Calculations with PBE in VASP 6.6.1 determine at which thickness of a film with (001) faces the surface energy of Ga2O3 (C2/m) comes to 1.004 J/m² within 0.007 J/m². The available settings are limited to 5.7, 11.4, 17.1 and 22.9 Å.

Our starting point is 5.7 Å, with a result of 0.672 J/m². Since the first run starts from the edge of the range and gives too low a value, the search can only move one way. The run with 11.4 Å follows and gives 1.006 J/m². The search therefore ends after two runs, since the result falls within the tolerance.